Task: tune the biaxial strain in the (010) plane until WMo3Se8 (Pmm2) has a mean nearest-neighbour distance of 2.5501 Å, within 0.0009 Å. All runs are rev-vdW-DF2 in VASP. The available settings are limited to -1.5, -0.75, 0, +0.75 and +1.5 %, and the answer must be sought among these.

We started at 0 % and got 2.5406 Å.

The value so far is too low. Since stretching a crystal usually moves its atoms apart, the next run uses +1.5 %, which gives 2.5504 Å.

That matches 2.5501 Å within the tolerance. Search finished.